The question is at which pressure the Poisson's ratio of ScAs (rock salt) equals 0.271, to within 0.003. It is answered by PET-OMAD-S calculations carried out in UPET. Runs are available only at the following settings: 0, 5, 10 and 15 GPa.

Starting at 0 GPa, the result is 0.258.

First run: boundary setting, value too low. Consequently only one direction is open. The next run, with 10 GPa, returns 0.294.

A straight line through the last two runs reaches the target at about 3.6 GPa. The nearest available setting is 5 GPa, which gives 0.271.

This is within the tolerance, and the search ends.